### Dependence of the lattice parameter c of Ba3Ti2SnO9 (P4/mmm) on pressure

The question is which pressure brings the lattice parameter c of Ba3Ti2SnO9 (P4/mmm) to 12.093 Å, within 0.020 Å. It is answered by PBE calculations carried out with the unnamed plane-wave code. Runs are available at 0, 4, 8 and 16 GPa and at no intermediate or further settings.

The first run, at 0 GPa, gives 12.187 Å.

It is known that pressure usually shortens the lattice parameters. With the current value too high, this points to 4 GPa as the next setting. The run gave 12.089 Å. The result is within the tolerance, which ends the search. In total, two runs were needed.